### Tuning the volume per atom of InAgO2 (P6_3/mmc) by biaxial strain in the (0001) plane

The target is a volume per atom of 15.154 Å³ for InAgO2 (P6_3/mmc), with a tolerance of 0.030 Å³. The setting varied is biaxial strain in the (0001) plane, and each point is calculated with PBE in VASP. Only -3, -2, -1 and 0 % can be used as settings for the runs.

At 0 %, the first calculation yields 15.363 Å³. The current value is too high. It is known that stretching a crystal usually gives it more volume. Accordingly, -1 % comes next and yields 15.138 Å³. The tolerance is met, and the search concludes. Exactly 15.154 Å³ would lie at about -0.93 %, interpolated between the runs.